Mean nearest-neighbour distance of Ti2PBr (P-6m2) as a function of thickness of a film with (11-20) faces, and where it meets the target

Using PBE in GPAW 26.7.0, I looked for the thickness of a film with (11-20) faces that brings the mean nearest-neighbour distance of Ti2PBr (P-6m2) to 2.479 Å, to within 0.001 Å. Keep in mind that we can run it at 5.1, 6.7, 8.4 and 10.1 Å, and at no other setting.

The first setting tried was 5.1 Å, and it gave 2.467 Å. The first run was at one end of the available settings, and its result came out too low. That leaves only the settings on one side, so the next run used 8.4 Å, which gives 2.479 Å. That meets the target within the tolerance, so there was no need to go further. In all, the search used two runs.